Of 10 crystals of space group P-6m2, one was sought with a Debye temperature of 427 K, within 10 K. The Debye temperature was calculated candidate by candidate, using PET-OMat-S in UPET 0.3.1. The volume per atom of each candidate was already known from earlier calculations:

```
candidate,volume per atom (Å³)
TiGa2Ag,16.830
Mn6AlSn,13.294
LaAlGa,24.652
Cd3Ge3B2C2,15.952
GaCu6Sn,13.529
CoRhRu2,13.146
Ta4VN5,10.535
Ti4AlCoN2,12.478
TaW2C3,10.883
Co2Ni2SiGe,11.253
```

For crystals of space group P-6m2, earlier results showed volume per atom and Debye temperature moving in opposite directions: where the volume per atom was larger, the Debye temperature was mostly lower. The candidates were chosen accordingly.

1. First candidate: CoRhRu2. Its Debye temperature came out as 469 K.
2. Above target, so the search went to GaCu6Sn, whose volume per atom of 13.529 Å³ is larger. Result: 301 K.
3. The last result was below the target. Next was Mn6AlSn, chosen for its smaller volume per atom of 13.294 Å³, and it gave 382 K.

The search ended without a match. The results so far and the rule guiding the search indicated that the wanted crystal should have a volume per atom between 13.146 Å³ and 13.294 Å³, but none of the untried candidates fell in that range. The closest result was that of CoRhRu2, at 469 K.